Locating a crystal with a specified shear modulus among crystals that contain tantalum

Among 12 crystals that contain tantalum, we look for one whose shear modulus lies within 7.00 GPa of 124.26 GPa. The calculations use GPAW 26.7.0 at the PBE level, one candidate at a time.

Values of formation energy from earlier calculations are available for all candidates:

```
candidate         formation energy (eV/atom)
HfTaC2 (P4/mmm)                       −0.835
TaNbP2 (Pc)                           −1.007
YTaO4 (Cmmm)                          −3.135
TaNbP2 (Cm)                           −0.999
TaFe3 (Fm-3m)                         −0.113
TaV2W (Heusler)                       −0.013
TaNbC (P3m1)                          −0.614
TaAs (rock salt)                       0.028
TaNbGe2 (P4/mmm)                       0.002
ZrTaSi2 (Pmmm)                        −0.369
HfTa3C4 (Pm-3m)                       −0.750
Ta3NbC4 (P4/mmm)                      −0.653
```

The search draws on a trend seen in earlier results for crystals that contain tantalum, where a higher formation energy mostly comes with a lower shear modulus.

We begin with TaNbGe2, which gives 57.52 GPa. Too low. The next choice is HfTaC2, whose formation energy of −0.835 eV/atom is lower, and it yields 210.56 GPa. Linear estimate for the formation energy at the target: about −0.363 eV/atom. Nearest remaining candidate: ZrTaSi2, at −0.369 eV/atom, giving 66.84 GPa. A straight line through the last two results puts the target at a formation energy of about −0.555 eV/atom. Of the remaining candidates, TaNbC comes closest (−0.614 eV/atom), and it gives 127.64 GPa. With this result inside the tolerance, the crystal sought has been found.